For Al2TeSe (single layer), we search for the biaxial strain in its plane that yields a mean nearest-neighbour distance of 2.516 Å within 0.001 Å, running PET-OMat-S+D3(BJ) calculations in UPET 0.3.1. Runs are available at -1, 0, +1 and +2 % and at no other settings.

At 0 %, the first calculation yields 2.524 Å. The current result is too high, and stretching a crystal usually moves its atoms apart. The next run therefore uses -1 % and yields 2.516 Å. This is within the tolerance of the target value, so the search ends.